A crystal with a chosen minimum direct gap among crystals that contain germanium

Using r2SCAN+rVV10 in VASP, we calculate the minimum direct gap of 10 crystals that contain germanium one after another until one reaches 1.547 eV within 0.100 eV. We use crystal structures that were previously relaxed with PBE.

We list the known mean atomic mass of all candidates below.

```
candidate,mean atomic mass (u)
SiGeSn2O8 (Pmmm),38.8
GeSn3O8 (Cmmm),46.4
GeO2 (P3_221),34.9
MnGeO3 (R-3),35.1
SiGeO4 (C222_1),27.5
Zr3Ge3N8 (R3),43.1
Hf2Si3Ge5 (R3m),80.4
K2Hg3Ge2S8 (C2),72.1
SiGe5N8 (F-43m),35.9
Si5GeN8 (R-3m),23.2
```

We rely on earlier results for crystals that contain germanium, in which a higher mean atomic mass mostly accompanies a smaller minimum direct gap, to select among the candidates.

1. For MnGeO3, the first candidate, we obtain a minimum direct gap of 1.829 eV.
2. Being above the target, this points to a crystal with a higher mean atomic mass, and SiGeSn2O8, at 38.8 u, yields 1.604 eV.

This crystal meets the requirement, and no further candidates need checking.